At which biaxial strain in the (001) plane does the volume per atom of NiCu7Ag2Pt2 (Pmmm) reach 13.33 Å³, within 0.02 Å³? SevenNet-0 calculations in SevenNet are used to find out. Runs are available only at -3.6, -2.4, -1.2 and 0 %.

A first calculation at -3.6 % yields 13.02 Å³. The result so far is too low. Since stretching a crystal usually gives it more volume, the next run uses -2.4 %, which gives 13.13 Å³. A linear estimate from the last two runs puts the target near -0.2 %. The closest setting available is 0 %, and it yields 13.33 Å³. This is within the tolerance, and the search ends.